Which of 10 films with (11-20) faces has an ionisation energy of 4.47 eV, within 0.05 eV? To answer this, I calculated the ionisation energy of one candidate after another with PBE in VASP.

Earlier calculations provide the band gap for each candidate, as listed in the following table.

```
candidate          crystal structure    film  band gap (eV)
Ge4SnC(11-20)                   P3m1   3.9 Å            0.3
AlGaSbAs(11-20)                 P3m1   8.4 Å            1.2
InSb(11-20)                 wurtzite  11.7 Å            0.7
Cd4Te3Se(11-20)                  R3m  11.5 Å            1.2
LaGaO3(11-20)                   R-3c  11.2 Å            2.6
AlInCu2O4(11-20)               P-3m1   6.2 Å            0.5
Al2SbAs(11-20)                   R3m   4.2 Å            1.7
Hg5Te2Se2S(11-20)                R3m   4.5 Å            1.2
GaIn2Sb2As(11-20)               P3m1   9.0 Å            0.8
LiAlO2(11-20)                   R-3m   8.5 Å            3.5
```

I picked the next candidate using a trend seen in earlier results for films with (11-20) faces, where those with a larger band gap mostly also have a higher ionisation energy.

1. Starting with Al2SbAs(11-20), I obtain 5.37 eV.
2. The value is above the target. Moving to a smaller band gap, I calculated Ge4SnC(11-20), whose band gap is 0.3 eV, and found 4.50 eV.

The search therefore ends here, with this crystal as the one sought.